For HfNiIr2Si4 (Pm), which biaxial strain in the (010) plane brings the in-plane stress to 1.76 GPa, within 0.30 GPa? We calculate it with PBE, using VASP. Only -1.6, -0.8, +0.8 and +1.6 % are possible settings for a run here.

We start at -0.8 % and get -1.66 GPa. So far the result is too low. The physics helps here: more stretching needs more tensile stress. Following that, we run +0.8 % and obtain 1.62 GPa. The result matches 1.76 GPa within the tolerance, which ends the search after two runs.